The aim is to identify the share of In replaced by Zr for which In4CN3 (Pm-3m) exhibits a density of 7.3 g/cm³ within 0.1 g/cm³. The calculations employ PET-OMat-S as implemented in UPET 0.3.1. The available runs are restricted to settings of 0, 25, 50, 75 and 100 %.

A first calculation is made at 0 %, giving 8.0 g/cm³. A result that is too high at the outermost setting leaves only one direction open. The subsequent run therefore used 25 %, for which the value was 7.7 g/cm³. From a linear estimate through the last two points, the target is expected near 58 %. We therefore run at 50 %, the closest available setting, and obtain 7.5 g/cm³. A linear estimate based on the last two runs places the target near 75 %. The closest available setting is 75 %, which yields 7.3 g/cm³. With this result inside the tolerance, the search is complete after four runs in total.